The goal is the number of layers at which SnSeS (P3m1) has a minimum direct gap of 1.74 eV, to within 0.03 eV. Runs use r2SCAN+rVV10 in the unnamed plane-wave code. Runs are only possible at the settings 1, 2, 3 and 4 layers.

At 2 layers, the calculation gives 1.51 eV.

Too low, but one run alone gives no direction. A second run at 4 layers gives 1.06 eV.

The direction was wrong. On the other side, at 1 layer, the result is 1.74 eV.

This is within the tolerance, so the search ends.